Calculations with PBE in CP2K are used to find the strain along [001] under uniaxial stress at which the volume per atom of TaO2F (P4/mmm) comes to 14.85 Å³, within 0.03 Å³. For this question the available settings are -3.6, -2.4, -1.2 and 0 %. No other values can be computed.

The first run, at 0 %, gives 15.18 Å³. Here the value is too high, and stretching a crystal usually gives it more volume. This points to -2.4 % as the next setting, which yields 14.84 Å³. This result, 14.84 Å³ at -2.4 %, lies within the tolerance, and the search ends after two runs.